Goal: find a crystal among 9 films that contain indium with a surface energy of 0.9 J/m² ± 0.1 J/m². Each candidate gets its own PBE run in VASP.

We already have the mean nearest-neighbour distance for all candidates from earlier calculations:

\begin{tabular}{lrrr}
\hline
candidate & crystal structure & film & mean nearest-neighbour distance (Å) \\
\hline
GaIn2N3(100) & I-4m2 & 3.4 Å & 1.9663 \\
In2S3(10-11) & R-3c & 8.2 Å & 2.5707 \\
MgGaInO4(11-20) & R3m & 8.5 Å & 1.9759 \\
In3SbAsP(010) & Imm2 & 4.4 Å & 2.6099 \\
ScInCu2O4(11-20) & P-3m1 & 8.3 Å & 1.9065 \\
GaIn4As5(100) & Imm2 & 6.5 Å & 2.5991 \\
NbInO4(001) & P2/c & 7.8 Å & 1.9416 \\
Al4In(110) & I4/mmm & 8.5 Å & 2.9088 \\
InAlN2(11-20) & P3m1 & 8.3 Å & 1.9308 \\
\hline
\end{tabular}

Earlier results for films that contain indium show that those with a larger mean nearest-neighbour distance mostly have a lower surface energy. That guides which candidate to try.

I started with In2S3(10-11), which gives a surface energy of 0.1 J/m². The result is below the target, so the next candidate should have a smaller mean nearest-neighbour distance. ScInCu2O4(11-20) has 1.9065 Å and comes out at 0.9 J/m². That is the one. Finished after two runs.